### Biaxial strain in the (0001) plane and the minimum direct gap of SrCa2F6 (P-3m1)

Calculations with PBEsol in FLEUR show at which biaxial strain in the (0001) plane the minimum direct gap of SrCa2F6 (P-3m1) comes to 7.28 eV, within 0.01 eV. The calculations can be done at -3.6, -2.4, -1.2 and 0 % only.

The first run, at 0 %, gives 7.20 eV. The search started from an extreme setting. That run gave a value that was too low. All remaining settings therefore lie on one side. The next choice was −1.2 %, which gave 7.28 eV. The value falls within the tolerance. The search took two runs in all.